Among 9 crystals that contain phosphorus, I searched for the one whose elastic constant C33 is 151 GPa, with a tolerance of 2 GPa. I calculated the elastic constant C33 for each candidate in turn using PET-MAD-S 1.6 in UPET.

I started from earlier calculations of the mean nearest-neighbour distance, which I collected for all candidates in this table:

```
candidate   structure  mean nearest-neighbour distance (Å)
SnPF            P-6m2                                2.590
Ca6As3P          R-3m                                2.916
In3P2N           P3m1                                2.355
V2PC           P4/mmm                                2.250
Zn2PbP2         P-4m2                                2.601
BaHfBiP           R3m                                2.903
SrCaCu2P2       P-3m1                                2.594
AlGa4As2P3        R3m                                2.383
Al5SbAsP3         R3m                                2.415
```

My choice was guided by a trend in earlier results for crystals that contain phosphorus: those with a larger mean nearest-neighbour distance mostly have a lower elastic constant C33.

I started with SrCaCu2P2, which gave 102 GPa. Because the result was too low, I looked for a smaller mean nearest-neighbour distance and chose Al5SbAsP3 at 2.415 Å. I got 148 GPa. From a linear estimate based on the last two results, the target should lie near a mean nearest-neighbour distance of 2.403 Å. The closest remaining candidate was AlGa4As2P3, at 2.383 Å, which gave 151 GPa. That meets the target of 151 GPa within the tolerance, so this is the crystal I wanted, found after three runs.